The question here is which of 10 crystals of four elements has an estimated Vickers hardness of 6.1 GPa, to within 0.1 GPa. I calculated the estimated Vickers hardness of the candidates one after another with MACE-MPA-0, using MACE.

Table 1 lists the bulk modulus of each candidate, taken from earlier calculations.

```
candidate,bulk modulus (GPa)
Al4B4As3P5 (P3m1),96.3
GaIn3As3P (Amm2),58.2
AlGaIn2Sb4 (P3m1),44.5
AlIn4AsP4 (Imm2),69.8
Ga2In3Sb4As (R3m),43.9
AlGa3Sb3As (Amm2),51.0
Al2BSb2As (Cm),68.6
AlGa2As2P (Pm),77.2
AlGaB2N4 (Cm),224.8
Al4GaAs3P2 (I-4m2),85.8
```

Earlier results for crystals of four elements show that those with a higher bulk modulus mostly have a higher estimated Vickers hardness. I used this trend to guide the choice of candidates.

My first calculation was for Al4GaAs3P2, giving 5.8 GPa. This is too low, so I turned to a crystal with a higher bulk modulus: Al4B4As3P5, whose bulk modulus is 96.3 GPa. It gave 6.0 GPa. This matches the target of 6.1 GPa within the tolerance, so the search ended here after two runs.